Selection from crystals that contain magnesium by longitudinal speed of sound

Among 12 crystals that contain magnesium, one with a longitudinal speed of sound of 4.12 km/s, within 0.20 km/s, was to be found. Candidates were calculated one at a time with r2SCAN in VASP 6.6.1.

The table below gives the volume per atom for each candidate, as obtained in earlier calculations.

| candidate | volume per atom (Å³) |
|---|---|
| CaMgSe2 (P4/mmm) | 23.6 |
| MgNi2Sn (Heusler) | 14.3 |
| Mg3Sb2 (P-3m1) | 26.2 |
| CaMg3H8 (Immm) | 11.3 |
| MgB2 (P6/mmm) | 9.5 |
| Mg2AlCuTe4 (I-42m) | 30.5 |
| CaMgInAgSe4 (I-4) | 29.2 |
| MgTe (zinc blende) | 33.7 |
| SrMg2Bi2 (P-3m1) | 32.2 |
| Mg3As2 (P-3m1) | 21.1 |
| Mg3Bi2 (P-3m1) | 27.8 |
| CaMg2Bi2 (P-3m1) | 30.1 |

For crystals that contain magnesium, a larger volume per atom has been found in earlier results to go mostly with a lower longitudinal speed of sound. The choice was guided by this.

The search was started with SrMg2Bi2, which gave 3.53 km/s.

Too low, so the search moved to a smaller volume per atom, choosing CaMg2Bi2 at 30.1 Å³. It gave 3.59 km/s.

The last two results, joined by a straight line, reach the target at a volume per atom of about 11.5 Å³. The candidate nearest to this, CaMg3H8 (11.3 Å³), gave 7.49 km/s.

From a straight line through the last two results, a volume per atom of about 27.5 Å³ would be needed. Mg3Bi2, with 27.8 Å³, is the closest of those left and gave 3.30 km/s.

By a linear estimate through the last two results, the target lies at a volume per atom of about 24.6 Å³. Among the remaining candidates, CaMgSe2 is closest, at 23.6 Å³, and gave 5.30 km/s.

A straight line through the last two results puts the target at a volume per atom of about 26.1 Å³. Of the candidates left, Mg3Sb2 comes nearest (26.2 Å³), and it gave 4.24 km/s.

This crystal is therefore the one that was looked for, and the search was ended there.